The goal is a mean nearest-neighbour distance of 2.19 Å, within 0.03 Å. The candidates are 10 crystals of space group P-3m1. We compute them one by one using PET-MAD-S 1.6 in UPET 0.3.1.

For each candidate, the mean atomic mass is already known. Here it is:

```
candidate   mean atomic mass (u)
CrRe2                      141.5
SrCd2Sb2                   111.2
LaAl2Ge2                    67.6
InAu3Bi4                   192.7
Cs2SnF6                     55.4
SrHfB2C2                    52.0
Nb4Al2CN                    56.5
ZrMo2N3                     54.2
Sn2PbS3                     90.1
Ti3V3Al2C4                  33.2
```

For crystals of space group P-3m1, a higher mean atomic mass mostly goes with a larger mean nearest-neighbour distance. That is what earlier results show. So it guides which candidate we pick. The search begins with Nb4Al2CN. Its mean nearest-neighbour distance is 2.35 Å. Too high. We move to Ti3V3Al2C4, whose mean atomic mass is lower at 33.2 u. That gives 2.17 Å. This meets 2.19 Å within the tolerance. So the search has found its crystal.